**Matching the volume per atom of Ca3LiMgB3N6 (R-3m) to a goal through the biaxial strain in the (0001) plane**

Using PBEsol in the unnamed code, we look for the biaxial strain in the (0001) plane that brings the volume per atom of Ca3LiMgB3N6 (R-3m) to 12.399 Å³, with a tolerance of 0.030 Å³. The available settings are limited to 0, +1.2, +2.4 and +3.6 %.

Starting at +1.2 %, the result is 11.992 Å³. Our current value is too low, and stretching a crystal usually gives it more volume. The search therefore moves to +2.4 %, which gives 12.191 Å³. From a straight line through the previous two runs, the estimate is about +3.7 %. The next run is at +3.6 %, as near to it as we can get, giving 12.395 Å³. That does it: +3.6 % gives 12.395 Å³, close enough to the target of 12.399 Å³. In all, we made three runs.

The following table gathers every run described so far, listed in the order they were made.

| strain (%) | volume per atom (Å³) |
|---|---|
| 1.2 | 11.992 |
| 2.4 | 12.191 |
| 3.6 | 12.395 |